This search looked for the pressure that brought the lattice parameter a of Si3N4 (P6_3/m) to 7.5280 Å, within 0.0050 Å, using LDA calculations in CP2K 2026.2. Runs were possible only at 0, 2.5, 5 and 7.5 GPa.

At 0 GPa, the first result was 7.5676 Å. The last value was too high. The next setting, 5 GPa, was taken from the side indicated by the fact that pressure usually shortens the lattice parameters, and the run gave 7.5161 Å.

With the target between the values at 0 GPa and 5 GPa, the next setting was 2.5 GPa, which gave 7.5414 Å. Since 2.5 GPa and 5 GPa are neighbouring settings and their results enclosed 7.5280 Å, no further runs were possible. Neither was within the tolerance. The closest value, 7.5161 Å, came from 5 GPa, and a straight line between the two results reached the target at about 3.8 GPa.